**Finding the biaxial strain in the (001) plane that gives MgO (rock salt) a chosen minimum direct gap**

For MgO (rock salt), a minimum direct gap of 4.66 eV is targeted, with a tolerance of 0.02 eV. The biaxial strain in the (001) plane is varied, and each setting is calculated with PBE in FLEUR MaX-R8.1. Only the settings -1.6, -0.8, 0, +0.8 and +1.6 % are accessible in the calculations.

The search begins at 0 %, which gives 4.50 eV. The value falls short of the target. A second setting, -1.6 %, is tried to see how the result responds. It gives 4.66 eV. This value is within the tolerance. The search ends after two runs.